At which biaxial strain in the (0001) plane does the strain normal to the plane of Ag5As (R32) reach -2.221 %, within 0.200 %? This section answers the question with PET-OMAD-S calculations in UPET. Calculations are available only at -1.6, -0.8, +0.8 and +1.6 %.

The search starts at -1.6 %, where the result is 1.281 %. So far the value is too high. It is known that a crystal that is stretched in a plane usually gets thinner across it. The next run accordingly used +0.8 % and obtained -1.012 %. A straight line through the previous two results crosses the target at about +2.07 %. Taking the nearest available setting, +1.6 %, yields -2.188 %. With this result inside the tolerance, the search is complete.